Candidates are taken from 12 crystals of four elements and calculated one by one with GPAW at the PW91 level, until one has a band gap within 0.10 eV of 3.49 eV. The calculations use structures previously relaxed with PBEsol.

The following table lists the known mean atomic mass of each candidate.

<table>
<tr><th>candidate</th><th>structure</th><th>mean atomic mass (u)</th></tr>
<tr><td>Sc2SiGeO7</td><td>Cm</td><td>27.51</td></tr>
<tr><td>BaSrRu2O6</td><td>Imm2</td><td>52.31</td></tr>
<tr><td>AlIn3BiAs3</td><td>Amm2</td><td>100.65</td></tr>
<tr><td>Zn2Pb2Te3S</td><td>Pm</td><td>120.00</td></tr>
<tr><td>ScIn3Cd2O8</td><td>R-3m</td><td>53.02</td></tr>
<tr><td>PtRuSiGe</td><td>Pm</td><td>99.22</td></tr>
<tr><td>Al2CdTe2Se2</td><td>Ama2</td><td>82.79</td></tr>
<tr><td>SiGePb2O8</td><td>Pmmm</td><td>53.59</td></tr>
<tr><td>K4NbBiCl12</td><td>R-3m</td><td>49.09</td></tr>
<tr><td>AlGaBi2O6</td><td>P-6m2</td><td>61.07</td></tr>
<tr><td>GaInSbP</td><td>P3m1</td><td>84.32</td></tr>
<tr><td>Li2TaPO6</td><td>R3</td><td>32.18</td></tr>
</table>

In earlier results for crystals of four elements, mean atomic mass and band gap mostly move in opposite directions: a higher mean atomic mass means a smaller band gap. This informs which candidate is tried. Al2CdTe2Se2 is calculated first. Result: 0.63 eV. The value is too low. Sc2SiGeO7, whose mean atomic mass is lower at 27.51 u, is calculated next and gives 4.50 eV. Fitting a straight line to the last two points gives a mean atomic mass of about 41.94 u. K4NbBiCl12, at 49.09 u, is the nearest match left. It yields 0.64 eV. A straight line through the last two results puts the target at a mean atomic mass of about 33.16 u. Of the candidates left, Li2TaPO6 comes nearest, at 32.18 u, and it gives 3.54 eV. With 3.54 eV, Li2TaPO6 meets the target of 3.49 eV after four runs.